Finding which of the 10 single layers has an electron affinity of 0.718 eV, within 0.080 eV, meant calculating the candidates one after the other, which I did with PBE0@PBE in GPAW 26.7.0. The geometries come from an earlier relaxation with PBEsol, not from these calculations.

From earlier calculations, the band gap of each candidate is already known, as the table below shows.

\begin{tabular}{lr}
\hline
candidate & band gap (eV) \\
\hline
PtSnSe3S & 2.16 \\
NaAlI4 & 3.41 \\
PbS & 2.73 \\
InCl3 & 6.19 \\
PtSnS4 & 2.77 \\
BN & 6.32 \\
BiSbTeSe2 & 1.95 \\
CdBr2 & 5.28 \\
AlBP2 & 3.01 \\
SnSO4 & 6.28 \\
\hline
\end{tabular}

Earlier results for single layers show that those with a larger band gap mostly have a smaller electron affinity, and I used this to guide the choice. The first candidate was CdBr2, with an electron affinity of 3.125 eV. To bring the value down, the next candidate needed a larger band gap, so I took SnSO4 (6.28 eV), which gave 2.856 eV. Since the result was above the target, I moved to BN, with a larger band gap of 6.32 eV, and got 0.684 eV. That matches 0.718 eV, so this crystal is the one the search was after.